## Target lattice parameter a of TiNbSiGe (Pmmm): determination of the pressure

Calculations with optB88-vdW in CP2K 2026.2 determine the pressure at which the lattice parameter a of TiNbSiGe (Pmmm) comes to 3.615 Å, within 0.003 Å. Runs can be performed at 0, 2.5, 5 and 10 GPa and at no other setting.

A first run at 0 GPa yields 3.650 Å. With the value too high and given that pressure usually shortens the lattice parameters, the next run uses 5 GPa. It gives 3.614 Å. The result is within the tolerance, so the search stops here, after two runs.